### A wanted bulk modulus among crystals that contain aluminium: work so far

This search covers 12 crystals that contain aluminium. The target is a bulk modulus of 32.79 GPa, with a tolerance of 6.00 GPa, and I calculate the candidates singly with r2SCAN+rVV10 in VASP. Before choosing, I collected the volume per atom of each candidate from earlier calculations, as shown in the following table.

\begin{tabular}{lrr}
\hline
candidate & structure & volume per atom (Å³) \\
\hline
AlGa2SbAs2 & P3m1 & 24.555 \\
Al2AuPd & Heusler & 14.910 \\
AlGa2SbP2 & P3m1 & 22.802 \\
AlRh & CsCl type & 13.166 \\
Al3Ir & Pmm2 & 14.252 \\
AlRu2Mo & Heusler & 13.998 \\
AlTlSe2 & I4/mcm & 25.939 \\
AlNi & CsCl type & 11.661 \\
Sc2AlInN4 & Cmmm & 10.938 \\
Al2In2AsP3 & Pm & 23.409 \\
Al3Ir & P-6m2 & 15.029 \\
Lu2MgAl & Heusler & 22.839 \\
\hline
\end{tabular}

For crystals that contain aluminium, the bulk modulus is mostly lower where the volume per atom is larger, according to earlier results. This guided my choice. Starting with AlGa2SbP2, I get 75.51 GPa for the bulk modulus. Above target, so the next candidate is AlTlSe2, with a larger volume per atom of 25.939 Å³. It gives 35.41 GPa. This crystal is the one that matches the target of 32.79 GPa, so the search is complete.